This section searches 12 crystals of space group Pmc2_1 for a transverse speed of sound of 3.753 km/s, within 0.080 km/s. Calculations are done individually with the unnamed plane-wave code, using PBEsol.

Values of volume per atom for each candidate, from earlier calculations, are listed below.

```
candidate   volume per atom (Å³)
PdPtSi2                    14.72
SrTaNO2                    13.08
VCo2WSi2                   11.97
SrLi2CdSb2                 25.27
HfTiPb2N4                  16.66
ZnBeS2                     16.55
ZrTiO4                     18.40
Ba2Cl3F                    25.28
PdPtSiGe                   15.36
PdIrGe2                    15.60
Al4RuOs                    13.87
MgZnSe2                    24.24
```

Among crystals of space group Pmc2_1, a larger volume per atom has mostly been found together with a lower transverse speed of sound in earlier results. This trend is used to select candidates.

1. The search starts with Al4RuOs, which gives 3.298 km/s.
2. Too low. Moving to a smaller volume per atom, the next run is VCo2WSi2 (volume per atom 11.97 Å³), with a result of 3.726 km/s.

This meets the target of 3.753 km/s, so the search ends with this crystal after two runs.